At what thickness of a film with (11-20) faces does the mean nearest-neighbour distance of ZnGeN2 (R3m) come to 1.839 Å, within 0.001 Å? This is answered by calculations with PBEsol, carried out in Quantum ESPRESSO 7.5. Within this data set, results can only be looked up at 4.8, 6.4, 8 and 9.5 Å.

A first run is made at 9.5 Å. It gives 1.847 Å.

The first run used a setting at one end of the available range, and its value came out too high. Only settings on one side of it remain, so the next run uses 8 Å. It gives 1.846 Å.

The last step went the right way but not far enough, so the next run is at 6.4 Å, further on. It gives 1.839 Å.

This meets the target of 1.839 Å within the tolerance. The search took three runs in total.